The aim is to find the biaxial strain in the (0001) plane at which MgZnSn2O6 (R3) attains a mean nearest-neighbour distance of 2.042 Å (tolerance 0.002 Å). Calculations with PBE in VASP 6.6.1 are used to answer this. Only the settings -2, -1, 0, +1 and +2 % are accessible to the calculations.

The first run, at 0 %, gives 2.060 Å. At this stage the result is too high. It is known that stretching a crystal usually moves its atoms apart. The search therefore moves to −1 %, where the value is 2.051 Å.

From the last two runs, a linear estimate puts the target at approximately −2.0 %. The nearest setting that can be used is −2 %, which gives 2.042 Å. With this result inside the tolerance, the search stops.